This section describes a search among 16 crystals of space group P4/nmm for a Young's modulus of 204 GPa (tolerance 8 GPa). Candidates were calculated sequentially with r2SCAN in VASP 6.6.1.

Each candidate's volume per atom is already known from earlier calculations, and the values are tabulated as follows.

\begin{tabular}{lr}
\hline
candidate & volume per atom (Å³) \\
\hline
WO3 & 14.0 \\
ZrSeO & 15.0 \\
ZrSiS & 17.1 \\
MoO3 & 14.2 \\
ThPb2 & 31.3 \\
SrMgSi & 25.8 \\
PtSi & 14.5 \\
BaMgSi & 28.2 \\
ZrAg & 20.0 \\
KMgSb & 32.0 \\
NbSiBi & 19.6 \\
CsMgBi & 38.6 \\
Mg2Ge & 20.2 \\
ZrSiSe & 18.6 \\
ThNCl & 19.5 \\
ThBrN & 22.3 \\
\hline
\end{tabular}

Previous results for crystals of space group P4/nmm show a general tendency for the Young's modulus to be lower when the volume per atom is larger, and candidates were chosen with this in mind.

Starting with ThPb2, the calculated Young's modulus is 44 GPa.

Being below the target, this result points to a smaller volume per atom. ZrSeO, with 15.0 Å³, was therefore calculated next and gives 205 GPa.

This is the crystal sought, identified after two runs.